**Strain along [111] under uniaxial stress as a means of setting the volume per atom of ZnAu (CsCl type)**

We seek the strain along [111] under uniaxial stress at which the volume per atom of ZnAu (CsCl type) equals 16.30 Å³ to within 0.01 Å³. The calculations use PBE as implemented in SIESTA. Runs are limited to -0.5, 0, +0.5 and +1 %, and no intermediate settings are available.

At -0.5 %, the starting point, the result is 16.19 Å³.

Physically, stretching a crystal usually gives it more volume. As the value so far is too low, the next run was made with 0 %, which yields 16.22 Å³.

A straight line through the last two runs reaches the target at about +1.33 %. The nearest available setting is +1 %, which gives 16.30 Å³.

This agrees with the target of 16.30 Å³ within the tolerance, and the search ends after three runs.